## Searching crystals of three elements for a chosen formation energy

Here the question is which of 13 crystals of three elements reaches a formation energy of −2.8638 eV/atom, within 0.1000 eV/atom. The candidates are calculated with vdW-DF-C09 in SIESTA, one at a time. Earlier calculations already give the volume per atom of each candidate, as listed in the table below.

```
candidate	structure	volume per atom (Å³)
LaAuSn	P6_3mc	25.440
GeSnO2	I4mm	15.935
Ga2TeSe	P6_3mc	27.686
Ti5Al2C3	R-3m	13.041
In2Cu3Ge	Amm2	16.503
TaVO5	P-1	10.900
PbTiO3	cubic perovskite	12.201
NbFeO4	I-4m2	12.279
GaBSb2	R3m	23.523
GeSb2Se4	R3m	25.920
ZrTeSe	P3m1	27.087
CuBiS2	Amm2	20.131
NiPtSi	P3m1	13.293
```

For crystals of three elements, a larger volume per atom has mostly gone together with a higher formation energy in earlier results. We use this to decide which candidate to try.

The first candidate is PbTiO3, with a formation energy of −2.6032 eV/atom. This is above the target. A smaller volume per atom should help. TaVO5 has a volume per atom of 10.900 Å³, and its result is −2.8149 eV/atom. With this result the search ends: this crystal is the one that was looked for.